### Ge7Sn (Cm): finding the biaxial strain in the (001) plane that gives the wanted volume per atom

At what biaxial strain in the (001) plane does the volume per atom of Ge7Sn (Cm) come to 25.41 Å³ within 0.01 Å³? I determined this with CHGNet 0.3.0 calculations in the chgnet package. The available runs cover -1, 0, +1 and +2 % and nothing in between.

I start at 0 % and get 25.34 Å³. At this point the value was too low, and it is known that stretching a crystal usually gives it more volume. Following that, I tried +1 %, which gave 25.41 Å³. That is within the tolerance, so I ended the search here after two runs.